Finding a target minimum direct gap within crystals that contain sulfur

Which of 10 crystals that contain sulfur has a minimum direct gap of 2.5 eV, within 0.1 eV? Candidates are calculated one by one with r2SCANh in the unnamed plane-wave code. These calculations used structures already relaxed with PBEsol.

For all candidates, the mean atomic mass is available beforehand:

```
candidate   structure  mean atomic mass (u)
Zr2Pb3S7       I4/mmm                    86
ZrS2           P2_1/c                    52
Cd5TeSe2S2      I-4m2                    91
NaY2CuS4         Cmcm                    49
Mg3Zn2S5       I4/mmm                    36
Be4CdSe4S        Imm2                    50
MgBe3SeS3         R3m                    28
RbY2CuS4         Cmcm                    57
Be4SnSe4S        Imm2                    50
CsY2CuS4         Cmcm                    63
```

For crystals that contain sulfur, a higher mean atomic mass has mostly come with a smaller minimum direct gap in earlier results, and the choice uses this.

1. The first candidate is NaY2CuS4. Its minimum direct gap comes out as 1.8 eV.
2. The last result is below the target, so the search moves to a lower mean atomic mass. MgBe3SeS3, with 28 u, gives 3.5 eV.
3. Joining the last two results by a straight line points to a mean atomic mass of roughly 40 u. Mg3Zn2S5 lies nearest with 36 u and yields 2.5 eV.

That matches 2.5 eV within the tolerance, so this is the crystal.